At which share of Si replaced by Ge does the lattice parameter c of SiO2 (P4_12_12) reach 7.1278 Å, to within 0.0050 Å? Calculations with PET-OMat-S in UPET answer the question. The available runs cover 0, 25, 50, 75 and 100 % and nothing in between.

A first run at 100 % returns 7.2867 Å. The search began at one boundary of the settings, where the value proved too high. Moving to the only side left, it tries 50 % and finds 7.1260 Å. The value meets the target of 7.1278 Å within the tolerance. The search is complete after two runs. Between the runs, interpolation puts the exact value of 7.1278 Å at about 50.6 %.